The aim is to find the biaxial strain in the (100) plane at which the volume per atom of Al2GaN3 (C222) reaches 11.01 Å³, within 0.01 Å³. Calculations with r2SCAN in VASP answer this. Calculations could be carried out at 0, +1, +2 and +3 % and at no other settings.

A first calculation at 0 % returns 10.74 Å³. The value obtained so far is too low. Since stretching a crystal usually gives it more volume, the search moves to +2 %. This run gives 10.93 Å³. By a linear estimate, the target lies at roughly +2.8 %. The run is made at +3 %, the nearest available setting. It returns 11.01 Å³. The result is within the tolerance. No further runs are needed.